The question considered here is which pressure brings the mean nearest-neighbour distance of La4Ni3O8 (I4/mmm) to 2.154 Å, to within 0.001 Å. It is answered by calculations in UPET with PET-OMAD-S. Runs were possible at 0, 2, 4, 6 and 8 GPa only, and the discussion below is confined to these settings.

At 6 GPa, the initial calculation yields a value of 2.131 Å. At 2 GPa, the calculation gives 2.146 Å. This setting was selected because the preceding value was too low and because pressure usually brings the atoms closer together. The straight line defined by the last two results crosses the target at roughly -0.1 GPa. The run at 0 GPa, the nearest setting, gives 2.154 Å. As this value is within the tolerance of the target, the search is concluded, having required three runs in total.